# Locating a specified formation energy among crystals of four elements

Which of 10 crystals of four elements has a formation energy of −1.012 eV/atom within 0.100 eV/atom? Candidates are calculated one at a time with MACE-MPA-0 in MACE.

Candidate volumes per atom from earlier calculations are tabulated below.

```
candidate    structure  volume per atom (Å³)
Li4H3IO3        P2_1/m                  14.4
MgZnSiS4          Imma                  19.0
KZn4SbO3         P-6m2                  18.5
Zn3CdTe2Se2      P-4m2                  28.3
SiGeSn2Se8        Cmm2                  25.8
BaHfTi2O6          R32                  12.4
HfSiGeS6            P2                  32.3
Ca4ZrHf3S12         Pm                  21.8
YbGdAl2O6        P-3m1                  12.2
V4Ni4Si3Ge          Pm                  12.4
```

The choice of candidate follows a trend seen in earlier results for crystals of four elements. There, a larger volume per atom mostly comes with a higher formation energy. Starting with Zn3CdTe2Se2, the calculated formation energy is −0.567 eV/atom. To bring the value down, a crystal with a smaller volume per atom is taken: SiGeSn2Se8, at 25.8 Å³. Its result is −0.071 eV/atom. Contrary to expectation, the result for SiGeSn2Se8 moved away from the target. This shows that the volume per atom does not account for everything. The search continues from here. Since the value exceeds the target, KZn4SbO3 is chosen next for its smaller volume per atom of 18.5 Å³. Result: −1.040 eV/atom. This crystal satisfies the requirement, so no further candidates are checked. Total: three runs.